We wish to identify which of 13 single layers comes within 0.1 eV of an electron affinity of 5.0 eV. Each candidate is calculated separately in VASP with PBE+D3.

The following table gives the mean nearest-neighbour distance for every candidate. These values were obtained in earlier calculations.

```
candidate   mean nearest-neighbour distance (Å)
ZnAl2S4                                    2.26
As2Se3                                     2.67
CdBr2                                      2.81
CuTe2Br                                    2.51
Cu2Te4BrCl                                 2.46
Al2SeS                                     2.39
BiSbTe3                                    3.07
CdF2                                       2.29
Bi2Te3                                     3.11
Bi2Se3                                     2.91
CuTe2Cl                                    2.44
P                                          2.22
MgAl2S4                                    2.26
```

Among single layers, a larger mean nearest-neighbour distance has mostly gone together with a larger electron affinity in earlier results. This helps us decide which candidate to try next. For the first run we choose Cu2Te4BrCl, and obtain 4.2 eV. Because this is too low, the next run is for Bi2Se3, a crystal with a larger mean nearest-neighbour distance (2.91 Å). It yields 5.1 eV. Its value matches the target of 5.0 eV within the tolerance, so this crystal is the one we sought.